Which of 15 crystals that contain palladium reaches a volume per atom of 11.14 Å³, within 0.40 Å³? To answer this, the volume per atom is computed with LDA in the unnamed plane-wave code for one candidate at a time.

Each candidate's mean atomic mass is already known and serves as a guide. The values are listed below.

```
candidate       structure  mean atomic mass (u)
Co2PdIrSi8           P2/m                    53
CrPd3          Cu3Au type                    93
Fe3NiPdPt            P3m1                    88
Co3Pd2PtO6           C2/m                    57
AuPdSb             P4/nmm                   142
FeCoPdPtB4             P1                    57
NiCuPdSn             Pmmm                    87
PdPtSiGe               Cm                   101
Pd2Pt2SiGe          P-6m2                   117
LaPd2As2           I4/mmm                   100
NiPdPt2Si2           R-3m                   102
NiPdSi       half-Heusler                    64
PdPt7Si4Ge4            Cm                   117
Co5NiPd2             P3m1                    71
TiPd                 Pmma                    77
```

For crystals that contain palladium, a higher mean atomic mass has mostly been found together with a larger volume per atom in earlier results. The search uses this to decide which candidate to calculate next.

The first calculation, for Pd2Pt2SiGe, yields 14.13 Å³. Since the result lies above the target, a crystal with a lower mean atomic mass is taken next: Fe3NiPdPt, at 88 u, which gives 12.23 Å³. A linear estimate based on the last two results points to a mean atomic mass of about 71 u, so Co5NiPd2, whose mean atomic mass of 71 u is nearest among those left, is calculated next. It gives 11.23 Å³. The result matches the target of 11.14 Å³ within the tolerance, so the search stops with this crystal.